This search concerns BaHf2PbO6 (P4/mmm): which biaxial strain in the (001) plane gives a mean nearest-neighbour distance of 2.2098 Å, within 0.0020 Å? Each run is a PET-OMAD-S calculation in UPET 0.3.1. Only the settings -2.4, -1.6, -0.8 and 0 % are available, so the search is limited to these values.

The search opens with a run at -2.4 %, which gives 2.1981 Å. The current value is too low. From physics, stretching a crystal usually moves its atoms apart. That points us to -1.6 %, and the run gives 2.2108 Å. The result matches the target within the tolerance, so we stop here.